Mean nearest-neighbour distance of HfWMo2N4 (P2/m) as a function of pressure

Problem: at which pressure does the mean nearest-neighbour distance of HfWMo2N4 (P2/m) reach 2.1937 Å, within 0.0008 Å? Calculations with PBE in VASP answer this. Admissible settings: 0, 2, 4, 6 and 8 GPa. No intermediate values can be computed.

A first calculation at 0 GPa returns 2.1976 Å. With the value too high, the next setting is chosen on the side indicated by physics: pressure usually brings the atoms closer together. This gives 4 GPa, with the result 2.1895 Å. Fitting a straight line to the last two runs gives roughly 1.9 GPa. The closest setting is 2 GPa, where the value is 2.1935 Å. The tolerance is met, so no further run is needed.